Which of 12 crystals of space group R3 that contain antimony has a transverse speed of sound of 2.378 km/s, within 0.080 km/s? The transverse speed of sound is calculated with PET-OMat-S in UPET 0.3.1, one candidate at a time.

For each candidate, the mean nearest-neighbour distance comes from earlier calculations. They are listed below.

| candidate | mean nearest-neighbour distance (Å) |
|---|---|
| K6NbSbSe8 | 2.8022 |
| CdFeCoSb2P6O24 | 1.6145 |
| AlFe2SbO6 | 1.9810 |
| Li2TaSbO6 | 1.9840 |
| LaTi2SbO6 | 2.0711 |
| NaFeSb2O6 | 2.0376 |
| AlGa5Sb6 | 2.6894 |
| Ti3Nb3SnSb | 2.7074 |
| AlGa5Sb3P3 | 2.4711 |
| Pt4BiSb7 | 2.7152 |
| LaFe2SbO6 | 2.0602 |
| Zr3Nb3SnSb | 2.8111 |

Past calculations on crystals of space group R3 that contain antimony point to a trend. A larger mean nearest-neighbour distance mostly comes with a lower transverse speed of sound. This guides the choice of candidates.

First up is LaTi2SbO6, with a result of 2.807 km/s. This is above the target. A candidate with a larger mean nearest-neighbour distance should help, and AlGa5Sb6 has one, at 2.6894 Å. Its result is 2.325 km/s. It lies within the tolerance, so this is the crystal that was sought. The search took two runs.